We look for the pressure at which the volume per atom of ZnSnO3 (R32) reaches 11.27 Å³ within 0.02 Å³, and answer this with PBEsol calculations in VASP. The available settings are 0, 2.5, 5 and 7.5 GPa, and no others.

A first calculation at 0 GPa gives 11.44 Å³. So far the result is too high, and pressure lowers the volume per atom. The search therefore continues with 2.5 GPa and obtains 11.27 Å³. The value falls within the tolerance, and the search concludes here.